My aim in this section is to find the biaxial strain in the (110) plane at which Si2Sn (I-4m2) attains a volume per atom of 24.591 Å³, to within 0.040 Å³. The calculations were done with PET-MAD-S 1.6, using UPET. The available data are limited to the settings -1.6, -0.8, 0, +0.8 and +1.6 %.

At 0 %, the starting point, the result is 24.711 Å³. The search has so far produced a value that is too high. As stretching a crystal usually gives it more volume, the setting to try next is -0.8 %. Its result is 24.503 Å³. The closest I can get is -0.8 %, which gives 24.503 Å³. The target of 24.591 Å³ lies between the results for -0.8 % and 0 %, neighbouring settings with no other available setting between them, and neither is within the tolerance. Joining the two results by a straight line, I find the target at about -0.46 %.